# Dependence of the density of ZrHf2V (Imm2) on biaxial strain in the (001) plane

For ZrHf2V (Imm2), the biaxial strain in the (001) plane is sought that gives a density of 10.106 g/cm³ to within 0.007 g/cm³. Each setting is evaluated with PBE in VASP 6.6.1. Because the runs were restricted to -1, -0.5, 0, +0.5 and +1 %, intermediate settings are not considered here.

For the first run, at 0 %, the value obtained is 10.086 g/cm³.

Given that stretching a crystal usually lowers its density, and that the present value is too low, the setting -1 % follows. Its result is 10.152 g/cm³.

A straight line through the last two runs reaches the target at about -0.30 %. The nearest available setting is -0.5 %, which gives 10.119 g/cm³.

The target 10.106 g/cm³ falls between the results for -0.5 % and 0 %, which are adjacent settings. Both miss the tolerance. Closest: -0.5 %, at 10.119 g/cm³. A straight line between the two results crosses the target near -0.30 %.